I am looking for a crystal among 11 crystals of space group Pn-3m whose mean nearest-neighbour distance is 2.965 Å, give or take 0.030 Å. Each candidate is calculated separately with PBEsol in GPAW.

The mean atomic mass is already known for every candidate and is listed below.

| candidate | mean atomic mass (u) |
|---|---|
| Hg3P2 | 133 |
| Hg3As2 | 150 |
| Sn3As2 | 101 |
| Hg2S | 144 |
| Cu2Se | 69 |
| Zn3Sb2 | 88 |
| Ag2Se | 98 |
| Cd3Bi2 | 151 |
| Sn3Sb2 | 120 |
| Cu2O | 48 |
| Ag2S | 83 |

Among crystals of space group Pn-3m, a higher mean atomic mass has mostly gone with a larger mean nearest-neighbour distance in earlier results, so I chose the next candidate on that basis.

For Cu2O, the first candidate, I get 1.840 Å. The value lies below the target, which points to a higher mean atomic mass. The next candidate is Cd3Bi2, with 151 u, and it yields 2.976 Å. This crystal meets the criterion, so I stopped after two runs.